# Search for the share of Si replaced by Pb that gives Si3Sn (P3m1) the wanted lattice parameter c

Using VASP with LDA, a series of runs for Si3Sn (P3m1) was made to locate the share of Si replaced by Pb that gives a lattice parameter c of 6.5987 Å to within 0.0600 Å. Only the settings 0, 33.3, 66.7 and 100 % were accessible in the calculations.

At 66.7 %, the initial value is 7.4751 Å. A second run at 0 % is needed, since the first value lies above the target and says nothing about the direction. It returns 6.6352 Å. This lies within the tolerance, so the search ends here.